# Finding the strain along [010] under uniaxial stress at which SiGe2SnO8 (Pm) reaches a target minimum direct gap

The question here is at which strain along [010] under uniaxial stress the minimum direct gap of SiGe2SnO8 (Pm) reaches 1.604 eV, within 0.020 eV. Calculations with PBE+D3 in CP2K are used to answer it. Relaxed structures were taken from a prior step with PBEsol. Only the settings -4.5, -3, -1.5 and 0 % were available for the runs.

At -1.5 %, the first run yields 1.723 eV. This is too high, and a single run does not show which way to go, so a second run is made at 0 %. It gives 1.611 eV. The tolerance is satisfied at this point, which concludes the search.